Dependence of the band gap of KMgF3 (cubic perovskite) on biaxial strain in the plane normal to [111]

The search described here concerns the biaxial strain in the plane normal to [111] at which the band gap of KMgF3 (cubic perovskite) attains 6.90 eV, allowing a deviation of 0.01 eV. It relies on calculations with PBEsol, run in the unnamed code. For this purpose, computations are limited to the values 0, +0.5, +1, +1.5, +2 and +2.5 %.

The search begins at 0 %, where the result is 7.12 eV. The search began at the edge of the range of settings, where the computed value proved too high. All remaining candidates lie on a single side, and among them +1.5 % is examined next, with a result of 6.95 eV. A linear estimate based on the last two results places the target near +1.94 %. The run is therefore made at +2 %, the closest available setting, and yields 6.90 eV. The result is therefore close enough to the target of 6.90 eV, and the search ends after three runs.